# Screening films that contain molybdenum by surface energy

11 films that contain molybdenum are candidates. Target surface energy: 1.540 J/m², within 0.080 J/m². Each is calculated in turn with PBEsol in Quantum ESPRESSO.

The mean nearest-neighbour distance of each candidate is known from earlier calculations.

| candidate | crystal structure | film | mean nearest-neighbour distance (Å) |
|---|---|---|---|
| MoP4(010) | C2/c | 11.1 Å | 2.239 |
| MoC(11-20) | WC type | 5.8 Å | 2.077 |
| ReMo2(100) | Fmmm | 6.2 Å | 2.530 |
| MoN(10-10) | P6_3/mmc | 12.3 Å | 2.114 |
| WMoO4(100) | Cmmm | 7.0 Å | 1.920 |
| W2Mo(001) | Fmmm | 6.7 Å | 2.662 |
| TiMo3CN(010) | Imm2 | 8.5 Å | 2.048 |
| HfMoN2(11-20) | P-6m2 | 4.5 Å | 2.032 |
| MoP2(100) | C2/m | 3.7 Å | 2.419 |
| NiMo2(101) | I4/mcm | 5.5 Å | 2.421 |
| Nb2Mo3(110) | I4/mmm | 9.0 Å | 2.655 |

Earlier results for films that contain molybdenum show that those with a larger mean nearest-neighbour distance mostly have a higher surface energy. This guides the choice.

Run 1 is TiMo3CN(010), with surface energy at 2.273 J/m². The result is too high, so WMoO4(100) follows, its mean nearest-neighbour distance smaller at 1.920 Å. Result 1.547 J/m². It is within tolerance, so this is the crystal sought.